## Control of the biaxial strain in the (001) plane to set the volume per atom of CoCu6Pt (P4/mmm)

Objective: the biaxial strain in the (001) plane at which CoCu6Pt (P4/mmm) has a volume per atom of 12.335 Å³, to within 0.006 Å³. Method: PET-OMat-S as implemented in UPET. Calculations are available only at the following settings: 0, +0.8, +1.6 and +2.4 %.

At 0 %, the initial calculation yields 12.250 Å³. The result so far is too low. Given that stretching a crystal usually gives it more volume, +1.6 % is chosen next and yields 12.331 Å³. This lies within the tolerance, and the search ends.